The question for MgO (rock salt) is at which biaxial strain in the (001) plane its mean nearest-neighbour distance reaches 2.05 Å, within 0.01 Å. We are answering it with PET-MAD-S 1.6 calculations in UPET. For now, the set of settings we can run is limited to -2.4, -1.6, -0.8 and 0 %.

Starting from 0 %, we get 2.10 Å. Our current value is too high, and stretching a crystal usually moves its atoms apart. That tells us which side to search, so the next setting was -1.6 %, giving 2.07 Å. A straight line through the last two runs reaches the target at about -2.67 %. The nearest setting we can use is -2.4 %, which gives 2.05 Å. We are now within the tolerance of the target, so no further runs are needed. In total the search took three runs.